The goal: among 8 crystals of space group R3m, find an elastic constant C12 of 46.8 GPa. Within 2.0 GPa is fine. The elastic constant C12 comes from MACE-MPA-0, run in MACE 0.3.16, candidate by candidate.

Earlier calculations gave the mean nearest-neighbour distance for every candidate. The table lists them.

```
candidate    mean nearest-neighbour distance (Å)
RbKNb2O6                                  2.0922
ZnSnTeC                                   2.2268
Cd4HgS5                                   2.5748
WSiC2                                     1.9224
AlGa3Sb3As                                2.6056
TiCrSiN                                   2.1462
Al3Ga5As4P4                               2.4187
Zn4CdTeS4                                 2.4043
```

For crystals of space group R3m, a larger mean nearest-neighbour distance mostly goes with a lower elastic constant C12. That is what earlier results show. So it guides our choice.

Let's begin with WSiC2. We get 85.3 GPa. Too high. So next we want a larger mean nearest-neighbour distance. That's Al3Ga5As4P4, at 2.4187 Å. It gives 55.4 GPa. The straight line through the last two results hits the target near 2.5614 Å in mean nearest-neighbour distance. Of the crystals left, Cd4HgS5 is nearest, with 2.5748 Å. It comes out at 40.7 GPa. Here is where the search stands after three runs. Going by the results and the rule that guided us, the crystal we want should have a mean nearest-neighbour distance between 2.4187 Å and 2.5748 Å. No candidate left to try sits in that window. The closest result was for Cd4HgS5, with 40.7 GPa.